For LaS (rock salt), the share of S replaced by Se that gives a mean nearest-neighbour distance of 2.978 Å, within 0.006 Å, is sought with PBE calculations in Quantum ESPRESSO. Available settings for runs: 0, 33.3, 66.7 and 100 %, and none in between.

The first run, at 33.3 %, gives 2.943 Å. The value falls short of the target, and the right direction is not yet clear. At 0 %, the result is 2.941 Å. The value moved away from the target, so the search turns to 100 %: 3.053 Å. The target lies between the results at 33.3 % and 100 %, so 66.7 % is next. It gives 2.977 Å. The result lies within tolerance, and the search is complete after four runs.